### Screening of crystals that contain aluminium with respect to minimum direct gap

Which of 9 crystals that contain aluminium has a minimum direct gap of 0.677 eV, within 0.100 eV, was determined by calculating the minimum direct gap of the candidates one by one with PBE+D4 in CP2K 2026.2. All calculations were performed on geometries previously relaxed with PBE. The following table gives the known mean atomic mass for each candidate.

```
candidate    structure  mean atomic mass (u)
Al6SbAsP4           Cm                    40
GaAlAs2           P3m1                    62
AlAs       zinc blende                    51
Al2InP3           P3m1                    44
AlGa2As3          P3m1                    65
AlGaO3             R-3                    29
AlAs          wurtzite                    51
Ga3AlN4           R-3m                    37
LuAlO3             R3c                    50
```

For crystals that contain aluminium, earlier results indicate that the minimum direct gap is mostly smaller when the mean atomic mass is higher. This relation was applied in selecting the candidates. Initially, AlGaO3 was calculated, and its minimum direct gap was found to be 3.846 eV. As the value was too high, AlAs (zinc blende) was taken next because of its higher mean atomic mass of 51 u. A value of 1.752 eV was obtained. According to a linear estimate, the target corresponded to a mean atomic mass of about 62 u. The next candidate was GaAlAs2 (62 u), which gave 0.722 eV. This crystal matches the target of 0.677 eV within the tolerance and was accordingly taken as the result of the search.